**Setting the in-plane stress of Cs2AlGaS4 (C2) by adjusting the biaxial strain in the (001) plane**

Using r2SCAN in VASP, we look for the biaxial strain in the (001) plane that brings the in-plane stress of Cs2AlGaS4 (C2) to 0.3 GPa, within 0.1 GPa. The set of possible runs is fixed: -2.4, -1.2, +1.2 and +2.4 %.

The first run, at -2.4 %, gives -0.9 GPa. So far the result is too low, and we know that more stretching needs more tensile stress. That points to +1.2 % as the next setting. It gives 0.3 GPa. That is close enough to the target of 0.3 GPa, and the search stops after two runs.